A survey of crystals that contain hafnium for a prescribed minimum direct gap

The aim here is to identify, among 10 crystals that contain hafnium, a crystal whose minimum direct gap equals 1.082 eV within 0.040 eV. Candidates are calculated one after another with PBE+D3(BJ) in VASP 6.6.1.

Earlier calculations provide the mean nearest-neighbour distance for every candidate, as given in the following table.

| candidate | structure | mean nearest-neighbour distance (Å) |
|---|---|---|
| ZrHfBr4Cl4 | P2 | 2.47 |
| ZrHf3Se2S6 | Cm | 2.56 |
| LiHf2CuSe5 | Cmcm | 2.56 |
| Hf3SeS5 | P3m1 | 2.55 |
| Hf2Sn2SeS7 | P3m1 | 2.57 |
| ZrHf3S8 | P-3m1 | 2.54 |
| Hf2SnSe3S3 | Cm | 2.59 |
| HfTiN2Cl2 | P2_1/m | 2.19 |
| HfSn3Se4S4 | Pm | 2.62 |
| ZrHf3Se4S4 | P3m1 | 2.58 |

Earlier results for crystals that contain hafnium show that those with a larger mean nearest-neighbour distance mostly have a smaller minimum direct gap, and this guides the choice of candidates.

The first candidate is Hf2SnSe3S3, for which the minimum direct gap comes out as 0.828 eV. To raise the result, the search moves to a smaller mean nearest-neighbour distance, selecting Hf3SeS5 (2.55 Å). The value obtained is 1.337 eV. A straight line through the preceding two results meets the target at a mean nearest-neighbour distance of approximately 2.57 Å. The candidate closest to this is Hf2Sn2SeS7, with 2.57 Å, and it yields 1.092 eV. This crystal thus satisfies the criterion, and the search ends here.